Screening of films with (001) faces for a given ionisation energy

Calculations with WC in SIESTA are used to find which of 9 films with (001) faces has an ionisation energy of 4.0 eV to within 0.1 eV, treating one candidate at a time. Structural relaxation had been performed separately, with PBE, before the values reported here were computed. The following table gives, for each candidate, the band gap taken from earlier calculations.

| candidate | crystal structure | film | band gap (eV) |
|---|---|---|---|
| YN(001) | rock salt | 4.9 Å | 0.5 |
| K2Au2GeSe4(001) | Fddd | 11.8 Å | 1.5 |
| Na4SnS4(001) | P-42_1c | 3.5 Å | 2.2 |
| SrCuO2(001) | Cmcm | 4.0 Å | 0.4 |
| CrO2(001) | P4_2/mnm | 4.4 Å | 0.6 |
| TiO2(001) | Pnma | 9.1 Å | 2.4 |
| ZnSnO3(001) | C2/m | 22.9 Å | 1.5 |
| Mg2ZnO3(001) | Immm | 9.1 Å | 1.5 |
| In2WO6(001) | P4_2/mnm | 4.8 Å | 0.8 |

The choice of the next candidate is guided by earlier results for films with (001) faces, in which a larger band gap is mostly accompanied by a higher ionisation energy.

Beginning with ZnSnO3(001), the calculation yields an ionisation energy of 7.6 eV. Because the result lies above the target, the choice falls on a crystal with a smaller band gap, namely SrCuO2(001) (0.4 eV). The calculated value is 4.0 eV. This lies within the tolerance, and the crystal is accordingly the one being looked for.